To find which of 9 films with (010) faces has a density of states near the Fermi level of 0.424 states/eV per atom within 0.040 states/eV per atom, I calculated the density of states near the Fermi level for one candidate at a time with PBEsol in Quantum ESPRESSO. The mean nearest-neighbour distance of every candidate is available from previous calculations, listed below.

```
candidate        crystal structure   film  mean nearest-neighbour distance (Å)
ZrNb3(010)                    Cmmm  7.2 Å                               2.8120
TiCoSi4(010)                  Amm2  5.2 Å                               2.3816
CoNi2Pt2(010)                 Imm2  5.4 Å                               2.4493
NiPtGe2(010)                Pmc2_1  6.0 Å                               2.3887
Zr2Ti2NbN5(010)               Immm  8.8 Å                               2.1298
Nb2CrCN2(010)                 Imm2  8.6 Å                               2.0466
ZrTiNbN3(010)                 Imm2  4.4 Å                               2.1403
TiTaAl3Co(010)                Amm2  3.7 Å                               2.4611
VCo2NiSi2(010)              P2_1/m  7.1 Å                               2.2591
```

For films with (010) faces, previous results suggest that the mean nearest-neighbour distance and the density of states near the Fermi level tend to rise together. So a candidate with a larger mean nearest-neighbour distance is likely to have a higher density of states near the Fermi level as well.

I started with NiPtGe2(010), which gives 0.622 states/eV per atom. The result is above the target, so I moved to a crystal with a smaller mean nearest-neighbour distance, namely VCo2NiSi2(010) (2.2591 Å). That gives 0.811 states/eV per atom. With VCo2NiSi2(010) the value went the wrong way, which shows that the mean nearest-neighbour distance is not the only factor. We are above the target, so I chose Zr2Ti2NbN5(010), which has a smaller mean nearest-neighbour distance (2.1298 Å). The calculation gives 0.400 states/eV per atom. So this crystal is the one, found after three runs.